Here we want to know what strain along [001] under uniaxial stress brings the transverse strain of AlWMo2 (Ama2) to -0.33 %, within a tolerance of 0.07 %. Each step is a calculation with PBEsol using VASP 6.6.1. Keep in mind that runs can only be done at the following settings: -2.4, -1.2, +1.2 and +2.4 %.

As a first run, we take +2.4 %. This gives -0.66 %.

So far the value is too low. Since a crystal that is stretched in one direction usually shrinks across it, the next setting should lie on the side this points to, so we try -1.2 %. It gives 0.36 %.

A straight line through the last two runs reaches the target at about +1.2 %. The nearest available setting is +1.2 %, which gives -0.34 %.

Here the result matches the target of -0.33 % within the tolerance, and the search ends.